Among 10 crystals of three elements, we look for one whose effective electron mass equals 0.084 mₑ, within 0.010 mₑ, calculating one candidate after another with vdW-DF-cx in VASP. Before these calculations, we relax all crystal structures with PBEsol. The following table lists the band gap for each candidate, taken from earlier calculations.

```
candidate	band gap (eV)
CdPbTe2 (P3m1)	0.692
Mg4AsCl5 (P-62m)	2.626
Sc2GaN3 (Immm)	0.818
TiGeO4 (Pnc2)	2.456
Al2GaN3 (Immm)	2.722
Sc4InN5 (R-3m)	0.420
ScInN2 (P4/mmm)	0.583
SrLi4N2 (I4_1/amd)	1.004
GaIn2N3 (Immm)	0.331
GeSnO4 (Pnc2)	1.400
```

Earlier results for crystals of three elements show that those with a larger band gap mostly have a larger effective electron mass. This guides the choice of the next candidate.

The search begins with Sc2GaN3. Its effective electron mass comes out at 0.371 mₑ. This is too high, so the next candidate has a smaller band gap: GaIn2N3, at 0.331 eV. It gives 0.089 mₑ. This meets the target of 0.084 mₑ, and the search stops after two runs.